### The maximum gap near the Fermi level of point defects in crystals that contain silicon: a screening study

This search looks among 13 point defects in crystals that contain silicon for a maximum gap near the Fermi level of 1.58 eV within 0.07 eV. Candidates are taken one by one, and each is calculated with GFN1-xTB in tblite 0.8.0. From earlier calculations we already know the change in volume per atom of every candidate, as the following table shows.

```
candidate  crystal structure                                                               defect  change in volume (%)
Si3Ge2                   R3m                                           As-doped, cell of 40 atoms                 -0.07
Si2Ge3                   R3m                                                              5.56% P                 -0.99
SiGe                wurtzite                                           As-doped, cell of 48 atoms                 -0.52
HfSi5C6                   Pm                                            N-doped, cell of 24 atoms                 -0.55
Si3SnC4                P-43m                                           Ga-doped, cell of 32 atoms                  0.17
Si4SnC5                  R3m                                           In-doped, cell of 40 atoms                  0.48
Si5Ge2                  Imma                                                              12.5% C                 -4.07
Si3N4                  I-43d                                            O-doped, cell of 28 atoms                  1.37
Si5PbC6                   Cm                                           Ge-doped, cell of 24 atoms                  0.57
SiC                     Imm2  B-doped, +2.25% biaxial strain in the (110) plane, cell of 32 atoms                  0.70
Si3Ge7                   R3m                                            B-doped, cell of 30 atoms                 -2.94
Si9Ge5                   R3m                                                              3.7% Sb                  0.63
Si5SnC6                 P3m1                                           Ge-doped, cell of 48 atoms                  0.38
```

Earlier results for point defects in crystals that contain silicon show that those with a larger change in volume per atom mostly have a larger maximum gap near the Fermi level, and we use this to guide the choice. Si9Ge5 with 3.7% Sb is the first candidate. Its result is 0.29 eV. The result lies below the target, so we pick O-doped Si3N4, whose change in volume per atom of 1.37 % is larger. Its result is 3.89 eV. We next take B-doped SiC, whose change in volume per atom of 0.70 % is closest to the linear estimate of 0.90 % from the last two results. It gives 1.56 eV. The result is within the tolerance, so this is the crystal we were looking for.